Among 13 crystals of space group P3m1, a crystal with an effective electron mass of 0.4 mₑ, within 0.1 mₑ, is sought. The candidates are calculated individually with PBEsol in SIESTA.

Previous calculations give the following minimum direct gaps for the candidates.

| candidate | minimum direct gap (eV) |
|---|---|
| ScAl7N8 | 2.99 |
| La2LuYO6 | 4.15 |
| MgZn5Se6 | 1.46 |
| Ga3InP4 | 0.83 |
| HfSi3C4 | 1.14 |
| MgCdHgTe3 | 0.54 |
| Al6As5P | 1.98 |
| ZrSi3C4 | 0.86 |
| Hf2Ge3SnO9 | 3.00 |
| MgZn5Te6 | 1.33 |
| MgZn5S6 | 2.35 |
| YAl4GaN6 | 2.59 |
| ScAl2N3 | 2.98 |

Earlier results for crystals of space group P3m1 show that those with a larger minimum direct gap mostly also have a larger effective electron mass. This relation guides the choice of the next candidate.

MgZn5Te6 is calculated first. Its effective electron mass is 0.1 mₑ.

The result is too low, so a crystal with a larger minimum direct gap is taken next: Al6As5P, with a minimum direct gap of 1.98 eV. It gives 0.3 mₑ.

Since the value is sufficiently close to the target of 0.4 mₑ, this is the crystal that was being looked for. The search required two runs.